Which of 10 crystals of space group Pm that contain tellurium has a band gap of 1.27 eV, to within 0.05 eV, is determined by calculating one candidate after another with PBEsol in GPAW 26.7.0. For each candidate, the formation energy has been obtained in earlier calculations. These values are collected in the table below.

| candidate | formation energy (eV/atom) |
|---|---|
| MgZn2CdTe4 | -0.484 |
| Cd3HgTe2Se2 | -0.389 |
| ZnCd3Te2Se2 | -0.471 |
| Cu3TeSe | -0.067 |
| MgZn3Ge4Te12 | -0.103 |
| Mg7ZnCd2Te10 | -0.681 |
| Mg5Zn3Cd2Te10 | -0.589 |
| Ge4Te2SeS | -0.155 |
| Zn6WTeN8 | -0.081 |
| Zn2Cd2Te3S | -0.392 |

The choice of the next candidate was guided by earlier results for crystals of space group Pm that contain tellurium, according to which the band gap mostly falls as the formation energy rises. The search is started with Zn2Cd2Te3S, which gives 0.00 eV. A crystal with a lower formation energy is required because the result lies below the target. Mg7ZnCd2Te10, with a formation energy of -0.681 eV/atom, is calculated next and gives 1.49 eV. Based on a straight line through the last two values, the target lies at a formation energy of approximately -0.638 eV/atom. The closest candidate not yet calculated is Mg5Zn3Cd2Te10, at -0.589 eV/atom, and its result is 1.30 eV. As this value lies within the tolerance of the target, the search among the crystals was concluded with this candidate.